Locating a target density among crystals that contain fluorine

For a set of 11 crystals that contain fluorine, a candidate with a density of 10.93 g/cm³, within 0.30 g/cm³, was sought. The calculations were performed with VASP 6.6.1 and PBE, one candidate at a time. Values of the mean atomic mass, available for all candidates beforehand, are collected below.

<table>
<tr><th>candidate</th><th>structure</th><th>mean atomic mass (u)</th></tr>
<tr><td>TiCuF4</td><td>P6/mmm</td><td>31.2</td></tr>
<tr><td>KF</td><td>R3m</td><td>29.0</td></tr>
<tr><td>CdF2</td><td>rutile</td><td>50.1</td></tr>
<tr><td>SnF</td><td>P4/mmm</td><td>68.9</td></tr>
<tr><td>GaF3</td><td>Pm-3n</td><td>31.7</td></tr>
<tr><td>ZrBF</td><td>P4/nmm</td><td>40.3</td></tr>
<tr><td>Lu3Hf2F</td><td>P4/mmm</td><td>150.1</td></tr>
<tr><td>CdF2</td><td>P6_3/mmc</td><td>50.1</td></tr>
<tr><td>InH2F3</td><td>R-3m</td><td>29.0</td></tr>
<tr><td>HfF2</td><td>P4/nmm</td><td>72.2</td></tr>
<tr><td>TeF</td><td>zinc blende</td><td>73.3</td></tr>
</table>

The choice of the next candidate was based on earlier results for crystals that contain fluorine, according to which a higher mean atomic mass is mostly accompanied by a higher density. For CdF2 (rutile), the first candidate, the density was calculated as 5.14 g/cm³. A crystal with a higher mean atomic mass was required, since the result was too low. For Lu3Hf2F, with 150.1 u, the calculation yielded 10.85 g/cm³. This crystal is therefore the one that was sought, and the search was ended.